### Target Debye temperature: candidates among crystals that contain ruthenium

Using UPET with PET-OMAD-S, we calculate the Debye temperature of 13 crystals that contain ruthenium one by one until one comes to 307.57 K, within 10.00 K.

The table below lists the mean atomic mass of each candidate, which is already known:

```
candidate            mean atomic mass (u)
RuSb2 (Pnnm)                        114.9
NbAl2Ru3 (P-3m1)                     75.0
Ta2CuRu (P4mm)                      131.6
Zr3Ru2WSi3 (Amm2)                    82.7
TiNbAl2Ru4 (P4/mmm)                  74.9
AgIrRu2 (Pmm2)                      125.6
Al3NiIrRu (P4mm)                     72.2
Al2Ru (Fddd)                         51.7
V2Ru3Ge2 (R3m)                       78.6
HfTiRuN3 (P3m1)                      61.6
RhRu (P4/mmm)                       102.0
TaNb3Ru4Sb4 (P-43m)                 112.6
TiNbRu6 (P4/mmm)                     93.4
```

The choice is guided by earlier results for crystals that contain ruthenium: where the mean atomic mass is higher, the Debye temperature is mostly lower. The calculation for Al2Ru, the first candidate, yields a Debye temperature of 541.49 K. To bring the value down, the next candidate has a higher mean atomic mass. This is RuSb2 at 114.9 u, giving 336.99 K. A linear estimate from the last two results gives a mean atomic mass of about 124.0 u. The closest remaining candidate is AgIrRu2, at 125.6 u, which yields 353.15 K. With AgIrRu2, the result moved away from the target despite its mean atomic mass. The mean atomic mass is therefore not all that counts, and we continue. Since the value is above the target, we turn to Ta2CuRu, with a higher mean atomic mass of 131.6 u. It returns 305.78 K. This is within the tolerance, so this crystal is the one sought.